There are 12 films with (100) faces that contain oxygen to choose from. We look for one with an electron affinity of 2.57 eV, within 0.20 eV, calculating one candidate at a time with LDA in CP2K.

For each candidate, the band gap is already known from previous calculations. The table below shows these values.

| candidate | crystal structure | film | band gap (eV) |
|---|---|---|---|
| Al2O3(100) | C2/m | 11.5 Å | 4.598 |
| Si3Se2O4(100) | – | 8 Å, Se at the surface | 3.811 |
| HgSO4(100) | Pmn2_1 | 6.6 Å | 1.615 |
| KLaTi2O6(100) | I-42m | 10.9 Å | 2.381 |
| SiGeO4(100) | P-42_1m | 8.6 Å | 3.183 |
| SnSiO4(100) | Pmn2_1 | 7.4 Å | 0.535 |
| VAlO4(100) | I-4m2 | 5.5 Å | 0.611 |
| MgZnGe3O8(100) | – | 10 Å, Zn at the surface | 3.196 |
| SiGeN2O(100) | P2_1 | 19.1 Å | 3.334 |
| ZrO2(100) | Pca2_1 | 5.3 Å | 3.663 |
| TiSiO4(100) | Cmmm | 15.7 Å | 0.836 |
| TiO2(100) | Pbcn | 6.8 Å | 2.529 |

Among films with (100) faces that contain oxygen, a larger band gap has in earlier results mostly gone together with a smaller electron affinity. The search draws on this tendency.

1. We begin with KLaTi2O6(100), which gives 4.18 eV.
2. Too high a result points to a crystal with a larger band gap. The choice is ZrO2(100), with 3.663 eV. It yields 4.09 eV.
3. This is too high, so a crystal with a larger band gap comes next. It is Al2O3(100), with a band gap of 4.598 eV, and it gives 2.56 eV.

This lies within the tolerance. This crystal is the one that was sought.